# TiCoSb (half-Heusler): biaxial strain in the (001) plane required for a given mean nearest-neighbour distance

The aim was to find the biaxial strain in the (001) plane at which the mean nearest-neighbour distance of TiCoSb (half-Heusler) reached 2.537 Å, within 0.001 Å. This was determined by calculations with PBEsol in VASP. Only the settings -0.75, 0, +0.75 and +1.5 % were open to calculation.

The search began at +0.75 %, where the calculation gave 2.528 Å. The result up to this point was too low. Because stretching a crystal usually moves its atoms apart, the setting was changed to +1.5 %. This gave 2.537 Å. This was within the tolerance, and the search ended.